**Tuning the mean nearest-neighbour distance of Zr4As4C (I4/mmm) by biaxial strain in the (001) plane**

I wanted to know at which biaxial strain in the (001) plane the mean nearest-neighbour distance of Zr4As4C (I4/mmm) reaches 2.5009 Å, within 0.0010 Å. I answered this with calculations using PBEsol in VASP 6.6.1. Calculations are possible at -3.6, -2.4, -1.2 and 0 % only, and at no other setting.

My first run was at -2.4 %, and the result is 2.4917 Å. So far the value is too low. Since stretching a crystal usually moves its atoms apart, I moved to -1.2 %, which gives 2.5003 Å. The result meets the target of 2.5009 Å within the tolerance, so the search ends after two runs.